### Finding the share of Si replaced by C that gives Si3Ge4Sn3 (Cm) a wanted mean nearest-neighbour distance

We look for the share of Si replaced by C that brings the mean nearest-neighbour distance of Si3Ge4Sn3 (Cm) to 2.3504 Å, allowing a deviation of 0.0200 Å. The runs are PBEsol calculations carried out in SIESTA. Calculations are available only at 0, 33.3, 66.7 and 100 %, so the answer has to be chosen from among these settings.

The search opens with a run at 66.7 %, which gives 2.2433 Å. Since the result is too low and a single point gives no direction, a second run at 100 % is needed. It yields 2.1986 Å. That step went the wrong way, so the next run is at 33.3 %, in the opposite direction, and gives 2.3541 Å. This is within the tolerance, so the search ends here after three runs. By interpolation between the runs, the exact target of 2.3504 Å corresponds to about 34.4 %.